Goal: among 11 point defects in crystals that contain indium, find one with a maximum gap near the Fermi level of 0.36 eV (tolerance 0.06 eV). Each candidate is calculated separately in Quantum ESPRESSO at the PBE level.

From previous calculations, the change in volume per atom of each candidate is listed below.

```
candidate  crystal structure                      defect  change in volume (%)
InBF4                   Pnma   O-doped, cell of 24 atoms                 0.864
ScInN2                    C2  Sn-doped, cell of 36 atoms                 1.432
AlIn5P6                   Pm  As-doped, cell of 24 atoms                 0.926
Sc5In2N7                R-3m                    6.67% Ti                -0.859
GaInAsP                  R3m                      25% Zn                -3.423
Y3Sc2InN6               P3m1                    16.7% Ti                -1.208
Al3InN4                   Pm  Sn-doped, cell of 32 atoms                 0.750
GaInO3              P6_3/mmc  Cd-doped, cell of 30 atoms                 3.259
Sc2InN3               I4/mmm   O-doped, cell of 30 atoms                 0.002
AlInCdO4                 R3m  Ge-doped, cell of 28 atoms                 1.678
ZnAlInO4                 R3m  Sn-doped, cell of 28 atoms                 4.819
```

Choice of candidate uses a trend from earlier results: among point defects in crystals that contain indium, those with a larger change in volume per atom mostly have a larger maximum gap near the Fermi level. Run 1 is O-doped InBF4. Result: 2.81 eV. To bring the value down, GaInAsP with 25% Zn is chosen (change in volume per atom -3.423 %, smaller). Result: 0.31 eV. It meets the target of 0.36 eV. This is the crystal sought.